## Finding a crystal with a given formation energy among crystals that contain potassium

We are looking for a crystal among 14 crystals that contain potassium whose formation energy is −2.4428 eV/atom to within 0.0900 eV/atom. The formation energy is calculated for one candidate after another, using PBE in GPAW. For each candidate we already know the mean atomic mass, as the following table shows.

```
candidate,structure,mean atomic mass (u)
Rb2K2SeS4,Cmm2,50.7
K6BrCl5,P2/m,41.0
KNaHI,P4mm,47.5
K6BiSbS8,Cm,51.4
K3CrF7,P4/mbm,27.5
KLaPt2Sb2,Pmm2,135.3
KScZn2F8,Cm,30.6
KTi2BiO6,Amm2,44.0
KCuBi2O6,R32,61.7
CsK3Hg4Sb4,P2/m,128.3
KInF4,I4/mcm,38.3
K2HgO2,I4/mmm,62.2
KHfAsCl2,P-6m2,72.7
KLaZr2O6,Amm2,45.6
```

Earlier results for crystals that contain potassium show that those with a higher mean atomic mass mostly have a higher formation energy. We used this to guide our choice of candidates. The calculation for KScZn2F8, the first candidate, gives −2.8390 eV/atom. Since we are below the target, we look for a higher mean atomic mass. For KTi2BiO6 it is 44.0 u, and the result is −2.4112 eV/atom. So this is the crystal that was sought, and the search ends at this point.